MgZnTe2 (P3m1): finding the right share of Zn replaced by Cd for a target mean nearest-neighbour distance

Here's the question. At what share of Zn replaced by Cd does the mean nearest-neighbour distance of MgZnTe2 (P3m1) reach 2.8325 Å, within 0.0060 Å? We answer it with PET-OMat-S calculations in UPET 0.3.1. The choices are 0, 33.3, 66.7 and 100 %. Those are the only settings we can run.

Let's begin at 33.3 %. We get 2.7407 Å. The value is too low. To see which way it moves, we need a second run. At 0 % it's 2.7161 Å. Oops, further off than before. We go the other way, to 66.7 %. It gives 2.7687 Å. Good direction. Not enough, though. We push on to 100 % and get 2.8352 Å. That is close enough to 2.8325 Å. The search is done after four runs. If we interpolate between the runs, we'd hit exactly 2.8325 Å at about 98.6 %.